Search for Cd4Te3Se (Amm2): at what share of Te replaced by S is the Poisson's ratio equal to 0.3563, within 0.0010? Each run is a PET-OMAD-S calculation in UPET. Runs are available only at 0, 33.3, 66.7 and 100 %.

Run 1 at 33.3 % gives 0.3630.

The value is above the target. With one run the direction is not known, so the second run is at 100 %. Result: 0.3760.

The last step went the wrong way. The next run is at 0 %, on the other side. It gives 0.3562.

That is close enough to 0.3563. Search done after three runs.

The runs above are collected in the following table, oldest first.

| share replaced (%) | Poisson's ratio |
|---|---|
| 33.3 | 0.3630 |
| 100 | 0.3760 |
| 0 | 0.3562 |